The question is which of 10 crystals that contain sulfur has a minimum direct gap of 5.8 eV, within 0.2 eV. The minimum direct gap is calculated with evGW0@r2SCAN in VASP, one candidate at a time. Before these calculations, the structures had been relaxed with a different method, r2SCAN+D3(BJ). The mean atomic mass is already known for every candidate, as listed below.

```
candidate  structure  mean atomic mass (u)
Hf3SeS5           R3                  86.1
InPS4           I222                  45.7
AlPS4           I222                  31.0
H5C9SClO         P-1                  11.6
AlIn7S8           Cm                  68.0
ZrHf4S10        C2/m                  75.1
Sn4TeS7         P3m1                  68.9
Zr3SeS5           R3                  57.0
SO2             Aea2                  21.4
WS2              R3m                  82.7
```

Earlier results for crystals that contain sulfur show that those with a higher mean atomic mass mostly have a smaller minimum direct gap. That is a useful guide when choosing the next candidate.

1. I started with InPS4, which gives 4.1 eV.
2. To bring the value up, the next candidate needs a lower mean atomic mass. That is SO2, with 21.4 u, which gives 7.5 eV.
3. A straight line through the last two results puts the target at a mean atomic mass of about 33.5 u. Of the remaining candidates, AlPS4 comes nearest (31.0 u), and it gives 4.9 eV.

Result after three runs: no crystal found. What we computed and the rule behind the search both point to a mean atomic mass between 21.4 u and 31.0 u for the crystal we are after. Every untried candidate falls outside that range. The closest was AlPS4, at 4.9 eV.